A search over the thickness of a film with (10-10) faces for a chosen band gap of AlN (wurtzite)

This search aims to find the thickness of a film with (10-10) faces at which AlN (wurtzite) attains a band gap of 2.54 eV, to within 0.01 eV, using rVV10 calculations in Quantum ESPRESSO. Before these calculations, the structures had been relaxed with PBEsol. Runs were possible at 5.4, 8.1, 10.8 and 13.5 Å and at no other settings, which limits the question to these points.

A first calculation at 5.4 Å gives 2.43 eV. With the first run at a limit of the range and its value too low, the search could move in one direction only. It turned next to 8.1 Å, and the result was 2.47 eV.

The direction was right, the distance not yet sufficient, so the next run at 13.5 Å gives 2.60 eV. With the target bracketed by the runs at 8.1 Å and 13.5 Å, the next calculation at 10.8 Å gives 2.54 eV. The result falls within the tolerance, which ends the search after four runs.

The following table summarizes each of the runs described above, listed in the order they were made.

| thickness (Å) | band gap (eV) |
|---|---|
| 5.4 | 2.43 |
| 8.1 | 2.47 |
| 13.5 | 2.60 |
| 10.8 | 2.54 |